For HfPtS4 (P2/m), which biaxial strain in the (100) plane brings the volume per atom to 20.66 Å³? We accept a result within 0.03 Å³. Calculations are done with r2SCAN+D3(BJ), using VASP. The available settings are -1.5, -0.75, 0, +0.75 and +1.5 %. No other values can be run.

At 0 %, the first run gives 20.48 Å³.

So far the value is too low. Physics helps here: stretching a crystal usually gives it more volume. The next run therefore uses +0.75 % and gives 20.65 Å³.

That is close enough to 20.66 Å³. We stop here.